We want the mean nearest-neighbour distance of Al2GaAs2P (Cm) at 2.402 Å, within 0.004 Å, and need the share of As replaced by Sb that gets us there. Method: r2SCAN, program: the unnamed code. The available settings are limited to 0, 25, 50, 75 and 100 %, and the answer must be sought among these.

Run 1 at 75 % gives 2.452 Å. Too high so far. To see which direction helps, a second run at 50 %: 2.435 Å.

Going by a linear estimate, about 1 %. The nearest setting is 0 %, giving 2.400 Å. This falls within the tolerance of the target, and the search ends after three runs.